Finding the biaxial strain in the (0001) plane that gives Ti2CN (R-3m) a chosen Fermi velocity

Target: a Fermi velocity of 5.820 ×10⁵ m/s for Ti2CN (R-3m), within 0.010 ×10⁵ m/s. The setting to vary is the biaxial strain in the (0001) plane. All runs use RPBE in VASP 6.6.1. All structures had first been relaxed with PBEsol. Only 0, +1, +2 and +3 % can be used. Other settings are not available for runs.

First run: at +1 %, the value is 5.989 ×10⁵ m/s. Too high so far. To find the direction, the next run is at 0 %. The result is 6.073 ×10⁵ m/s.

A linear estimate from the last two runs points to about +3.0 %. The closest setting that can be used is +3 %. The result there is 5.819 ×10⁵ m/s. That is close enough to 5.820 ×10⁵ m/s. No further runs are needed.